For Ta (bcc), I want the pressure that puts the mean nearest-neighbour distance at 2.8418 Å, within 0.0010 Å. The runs use EAM in LAMMPS 22 Jul 2025. Only the settings 0, 1.5, 3 and 4.5 GPa can be calculated here.

My first run is at 0 GPa and yields 2.8601 Å. So far the result is too high, and pressure usually brings the atoms closer together. I therefore tried 3 GPa next and got 2.8422 Å. With this, the search is done. The result is within the tolerance, and it took two runs.